To find the biaxial strain in the (0001) plane that brings the volume per atom of V2WMoS8 (P-6m2) to 16.60 Å³ (within 0.04 Å³), a series of PBE+D3(BJ) calculations was run in VASP 6.6.1. Runs are available only at -3, -2, -1 and 0 %.

A first calculation at 0 % returns 16.89 Å³. The value so far is too high. Since stretching a crystal usually gives it more volume, the next run moves to -2 %, which gives 16.34 Å³. From the last two points, a linear estimate places the target at about -1.1 %. The run at -1 %, the closest setting, returns 16.61 Å³. Since this is within tolerance, the search ends after three runs.